Finding the biaxial strain in the (010) plane that gives KZr2BiO6 (C2/m) the wanted minimum direct gap

The aim here is to find the biaxial strain in the (010) plane at which KZr2BiO6 (C2/m) has a minimum direct gap of 3.12 eV, within 0.01 eV. The calculations use PBE in the unnamed plane-wave code. The available runs cover -0.75, 0, +0.75 and +1.5 %, and nothing in between or beyond.

The first run, at -0.75 %, gives 3.24 eV.

An extreme setting was tried first. The value there is too high. Only one direction is left open. Setting 0 % is run next. It yields 3.17 eV.

Going by a straight line through the last two runs, the target should be at about +0.54 %. Running at the nearest setting, +0.75 %, gives 3.11 eV.

That result is within the tolerance, which ends the search.